Screening crystals of space group P-1 for a target band gap

To find a crystal among 9 crystals of space group P-1 whose band gap equals 4.49 eV within 0.06 eV, we calculated the band gap candidate by candidate using HSE06@PBE in GPAW 26.7.0. The structures entering the calculations were taken from an earlier relaxation with r2SCAN.

The known values of the mean atomic mass for the candidates are collected in the following table.

| candidate | mean atomic mass (u) |
|---|---|
| ZnGe2O5 | 36.3 |
| Na5H7Se4O18 | 21.3 |
| Zn2PHO5 | 27.0 |
| CaGe2O5 | 33.2 |
| NbBiO4 | 61.0 |
| SrGe2O5 | 39.1 |
| MgGe2O5 | 31.2 |
| BaGe2O5 | 45.3 |
| NbAsO4 | 38.6 |

Earlier results for crystals of space group P-1 link a higher mean atomic mass to a smaller band gap in most cases, and this tendency served as a guide in choosing among them.

For the first candidate, Na5H7Se4O18, we obtain a band gap of 5.63 eV. This is above the target, so we turned to a crystal with a higher mean atomic mass, namely NbAsO4 (38.6 u), which gives 3.83 eV. Going by a linear estimate through the last two results, the target lies at a mean atomic mass near 32.3 u. Among the remaining crystals, CaGe2O5 is closest with 33.2 u, and it gives 4.51 eV. This crystal is therefore the one sought, and the search ended after three runs.